Our aim is a crystal with a Debye temperature of 398 K, within 30 K, among 9 crystals that contain gallium. We calculate candidates one after the other with PET-OMat-S in UPET 0.3.1. The candidates and their mean nearest-neighbour distances, known from earlier calculations, appear in the table.

| candidate | structure | mean nearest-neighbour distance (Å) |
|---|---|---|
| Cr6GaPb | Pm-3 | 2.2238 |
| Ga2Cu3Ag | P3m1 | 2.6185 |
| GaTlBi2 | P3m1 | 2.8661 |
| AlGaInP3 | Pmm2 | 2.4243 |
| Ga3SbAs2 | I-4m2 | 2.5410 |
| Ga2CoTe4 | P-42m | 2.6141 |
| ScAl4Ga3N8 | R-3m | 2.0733 |
| LiGaTe2 | I-42d | 2.6905 |
| Al2GaB2N5 | R3m | 1.7056 |

For crystals that contain gallium, earlier results show that the Debye temperature mostly falls as the mean nearest-neighbour distance rises, with a larger mean nearest-neighbour distance giving a lower Debye temperature. This steers the search.

For LiGaTe2, the first candidate, we get 189 K.

The last value lies below the target, so the next candidate needs a smaller mean nearest-neighbour distance. We choose AlGaInP3 (2.4243 Å), which gives 387 K.

AlGaInP3 meets the target with 387 K, after two runs.